Search among crystals that contain tungsten for a chosen formation energy

Among 14 crystals that contain tungsten, which has a formation energy of −2.320 eV/atom, within 0.100 eV/atom? To find out, we calculated the formation energy of one candidate at a time with r2SCAN in GPAW 26.7.0.

Before the search, the mean atomic mass of each candidate was already available. It is listed below.

| candidate | mean atomic mass (u) |
|---|---|
| TaW3Si5 (Cm) | 97 |
| Ta2W2Mo (Cm) | 165 |
| WSiAs (P4/nmm) | 96 |
| Nb3W3C5 (Cm) | 81 |
| WMoSi2Ge2 (P4mm) | 80 |
| Mg4WSiO8 (P3m1) | 31 |
| AlW3 (Immm) | 145 |
| WP (rock salt) | 107 |
| Nb2W3Mo3 (R-3m) | 128 |
| AuW3 (Fm-3m) | 187 |
| WPb2 (P6_222) | 199 |
| NbWO5 (I4mm) | 51 |
| WMoSb2P2 (Cm) | 98 |
| WSiGe (Cmcm) | 95 |

Earlier results for crystals that contain tungsten show that those with a higher mean atomic mass mostly have a higher formation energy. We use this to guide the choice of candidates.

We started with TaW3Si5, which gives −0.225 eV/atom.

The value lies above the target. A crystal with a lower mean atomic mass is therefore next: Mg4WSiO8, whose mean atomic mass is 31 u. It gives −2.514 eV/atom.

Fitting a straight line to the last two results gives a mean atomic mass of about 37 u for the target. The next candidate is NbWO5 (51 u), the nearest one remaining, which gives −2.389 eV/atom.

That matches the target of −2.320 eV/atom, so this is the crystal sought, found after three runs.